At what share of Cl replaced by I does the volume per atom of Cs2SnPbCl6 (P4/mmm) come to 49.10 Å³, within 0.70 Å³? The runs below, done with PBE in GPAW 26.7.0, answer this. I should say that runs are possible at 0, 16.7, 50, 83.3 and 100 % and at nothing in between.

I started at 100 %, which gave 51.32 Å³. The first run was at one end of the available settings, and its result came out too high. That leaves only the settings on one side, so the next run used 83.3 %, which gives 49.30 Å³. That meets the target within the tolerance, so there was no need to go further. In all, the search used two runs.